Problem: find a crystal among 11 crystals that contain neodymium with a bulk modulus of 55 GPa, within 3 GPa. Method: calculate the bulk modulus with PET-OMat-S in UPET 0.3.1, candidate by candidate. Earlier calculations give the volume per atom of each candidate, as listed in the table below.

```
candidate   structure  volume per atom (Å³)
LaNdCrGa6       F-43m                  19.9
RbNdMgHg        F-43m                  33.4
LiNd2AgBi4      P-4m2                  27.9
LaNdAl2Si2       Imm2                  22.3
LiNd2AgSb4      P-4m2                  25.8
LaNdH6           R-3m                  10.4
LaNdBi2          R-3m                  35.8
NdFeAgSi3       P-6m2                  16.6
NdSn2Pb        P4/mmm                  28.3
Nd2AlFeO6       Fm-3m                  10.9
NdFeCuSi3       P-6m2                  15.0
```

For crystals that contain neodymium, earlier results show that volume per atom and bulk modulus mostly move in opposite directions: a larger volume per atom usually means a lower bulk modulus. The choice follows from this. We begin with LaNdBi2. Its bulk modulus comes out as 48 GPa. This is too low, so the next candidate should have a smaller volume per atom: RbNdMgHg, with 33.4 Å³. It gives 22 GPa. This runs against the rule of thumb: RbNdMgHg takes us further from the target. Other factors besides the volume per atom play a part, so the search goes on. To bring the value up, we pick a crystal whose volume per atom is smaller: LiNd2AgBi4, at 27.9 Å³. The result is 49 GPa. A straight line through the last two results puts the target at a volume per atom of about 26.7 Å³. Among the remaining candidates, LiNd2AgSb4 comes nearest, with 25.8 Å³, and gives 56 GPa. Since this result lies within the tolerance, this crystal is the one sought.